## Which of the crystals of space group P-1 that contain oxygen has the wanted shear modulus

Question: which of 12 crystals of space group P-1 that contain oxygen has a shear modulus of 77.46 GPa, within 3.00 GPa? Shear modulus was calculated one candidate at a time with MACE-MPA-0 in MACE 0.3.16. Earlier calculations give the following volumes per atom for the candidates:

```
candidate,volume per atom (Å³)
ZnAl3GaCdO8,10.6
SiGeSn2O8,10.6
Li3ScMo2As2O14,12.5
Nb2RuWO8,11.0
Li2TiCoO4,9.2
HfSi2GeO8,9.4
Sc2Al4GaInO12,10.7
TiSiSn2O8,10.8
LaB2BrO4,14.5
ZrHf3O8,11.9
BiSbAs2O10,14.7
KBaNaSnO4,17.4
```

Among crystals of space group P-1 that contain oxygen, a larger volume per atom has mostly gone with a lower shear modulus in earlier results, so the search uses that.

Starting with Li3ScMo2As2O14, the shear modulus comes out as 35.59 GPa. Below target, so the next candidate has a smaller volume per atom: HfSi2GeO8 at 9.4 Å³. It gives 143.99 GPa. From a straight-line estimate the target should lie at a volume per atom of about 11.3 Å³. Next is Nb2RuWO8 (11.0 Å³), giving 75.60 GPa. This crystal meets the target within the tolerance. Total: three runs.